Calculations with PET-OMat-S in UPET 0.3.1 determine at which shear strain between [11-20] and [0001] the mean nearest-neighbour distance of MnCuTe2 (P-3m1) comes to 2.787 Å within 0.003 Å. The available settings are limited to 0, +1.5, +3 and +4.5 %.

Our starting point is 0 %, with a result of 2.803 Å.

The result at the extreme setting exceeds the target, which leaves settings on a single side. Of these, +3 % is the next to run, and it returns 2.767 Å.

A linear estimate from the last two runs places the target near +1.3 %. We run the closest available setting, +1.5 %, and obtain 2.785 Å.

The result meets the target of 2.787 Å within the tolerance, so the search stops after three runs.